## Finding a target minimum optical phonon frequency among crystals of space group P3m1 that contain rhodium

The target is a minimum optical phonon frequency of 91 cm⁻¹, with a tolerance of 2 cm⁻¹. The candidates are 12 crystals of space group P3m1 that contain rhodium. The minimum optical phonon frequency comes from PBEsol calculations in the unnamed plane-wave code, one crystal at a time.

Earlier calculations give the mean nearest-neighbour distance of each candidate. They are listed below.

| candidate | mean nearest-neighbour distance (Å) |
|---|---|
| Ag2RhIr | 2.683 |
| AlNiRh | 2.464 |
| AgRhIr2 | 2.676 |
| Al2CuRh | 2.502 |
| Cu2RhIr | 2.568 |
| Al2RhIr | 2.496 |
| AgRh2Ru | 2.635 |
| CuAgRhIr | 2.644 |
| NiRhRu2 | 2.555 |
| Pt2RhIr | 2.681 |
| TiAl2Rh | 2.621 |
| AgRhRu2 | 2.628 |

Earlier data on crystals of space group P3m1 that contain rhodium link the mean nearest-neighbour distance to the minimum optical phonon frequency. A larger mean nearest-neighbour distance there mostly means a lower minimum optical phonon frequency. This directs the search.

The first candidate is Pt2RhIr. Its minimum optical phonon frequency comes out at 57 cm⁻¹.

The value falls short. Moving to a smaller mean nearest-neighbour distance, the next candidate is NiRhRu2 (2.555 Å). It gives 119 cm⁻¹.

The last two points, joined by a straight line, reach the target near a mean nearest-neighbour distance of 2.612 Å. TiAl2Rh is the nearest candidate left (2.621 Å). It gives 92 cm⁻¹.

This crystal is the one sought. The search ends.